We want to find the strain along [001] under uniaxial stress at which Ba2HfTaO6 (P4/mmm) has a volume per atom of 14.15 Å³, give or take 0.01 Å³. The runs use PBE in CP2K 2026.2. The settings available for a run are -3.6, -2.4, -1.2 and 0 %, and nothing in between.

Our first setting is 0 %, which gives 14.34 Å³. The result so far is too high. Since stretching a crystal usually gives it more volume, the next run moves to -2.4 %, which gives 14.15 Å³. That is close enough to 14.15 Å³, and the search ends after two runs.